This search looks for the share of I replaced by H giving NaI (rock salt) a mean nearest-neighbour distance of 3.190 Å, with a tolerance of 0.040 Å. Each run is a PET-OMAD-S calculation in UPET. The set-up allows 0, 25, 50, 75 and 100 % only, so any answer has to come from one of these.

Starting at 100 %, the result is 2.398 Å. As the opening run used the end-most setting and the result was too low, the search can only go one way from here. 50 % gave 2.978 Å. A straight line through the last two runs reaches the target at about 32 %. The nearest setting available is 25 %, which gives 3.116 Å. By a linear estimate the target sits at about 12 %, so the next run is at the nearest available setting, 0 %. Result: 3.204 Å. This meets the target of 3.190 Å to within the tolerance, and the search ends.